## Selecting a crystal by transverse speed of sound from among crystals of space group P2/m

Among 10 crystals of space group P2/m, we look for one whose transverse speed of sound lies within 0.06 km/s of 5.10 km/s. The calculations use VASP at the PBEsol level, one candidate at a time. For reference, the table below lists the volume per atom of every candidate, taken from earlier calculations.

```
candidate    volume per atom (Å³)
Y2AlInN4                   12.386
Sc2AlInN4                  10.871
Y2Sc2AlInN6                12.117
YSc2AlN4                   11.406
LuSc2InN4                  12.034
YSc2InN4                   12.323
ScAl2InN4                  10.083
Nb3W                       16.908
AlGaCu2O4                  10.438
YSc2GaN4                   11.679
```

Among crystals of space group P2/m, a larger volume per atom has mostly gone with a lower transverse speed of sound in earlier results. The search uses this to decide which candidate to try. First, Y2Sc2AlInN6 is calculated, giving 4.45 km/s. Since the value is too low, Sc2AlInN4 is tried next because of its smaller volume per atom of 10.871 Å³. Its result is 4.86 km/s. The last two results, joined by a straight line, indicate a volume per atom of around 10.142 Å³. The closest candidate still available is ScAl2InN4 (10.083 Å³). Its result is 5.14 km/s. This crystal meets the target of 5.10 km/s, which concludes the search after three runs.